Tuning the mean nearest-neighbour distance of RuO2 (rutile) by biaxial strain in the (110) plane

I sought the biaxial strain in the (110) plane at which the mean nearest-neighbour distance of RuO2 (rutile) comes to 1.920 Å with a tolerance of 0.001 Å, running HSE06 calculations in the unnamed code at several settings. The available data are limited to the settings -1.5, 0, +1.5 and +3 %.

The run at 0 %, with which I began, gives 1.910 Å.

The value so far is too low. Since stretching a crystal usually moves its atoms apart, I move to +1.5 %, which gives 1.920 Å. This meets the target of 1.920 Å within the tolerance, which concludes the search.